Selection among films with (10-10) faces by net spin moment per atom

This section describes a search among 10 films with (10-10) faces for one whose net spin moment per atom equals 1.7 μB, within 0.1 μB. Each candidate is calculated individually with PBEsol in GPAW.

The mean nearest-neighbour distance of each candidate is known from earlier calculations and is listed below.

```
candidate,crystal structure,film,mean nearest-neighbour distance (Å)
MnNiTe2(10-10),P-3m1,13.9 Å,2.611
CrTe(10-10),NiAs type,3.5 Å,2.748
NiPd(10-10),–,"9 Å, Ni at the surface",2.496
VPtSi(10-10),P6_3/mmc,3.6 Å,2.461
CrPtSb2(10-10),P-3m1,14.3 Å,2.700
MnBi(10-10),NiAs type,11.0 Å,2.767
MnZnSe2(10-10),P-3m1,9.8 Å,2.604
CrPtTe4(10-10),P-3m1,6.9 Å,2.618
CoSn(10-10),P6/mmm,10.5 Å,2.538
CoCu(10-10),NiAs type,8.5 Å,2.413
```

Previous calculations on films with (10-10) faces show a tendency for the net spin moment per atom to be larger when the mean nearest-neighbour distance is larger. This tendency informs the choice of the next candidate. The first candidate is CoSn(10-10), whose net spin moment per atom comes out as 0.1 μB. Being below the target, this result points to a crystal with a larger mean nearest-neighbour distance. MnBi(10-10), whose mean nearest-neighbour distance is 2.767 Å, gives 1.7 μB. This crystal is therefore the one sought, and the search ends after two runs.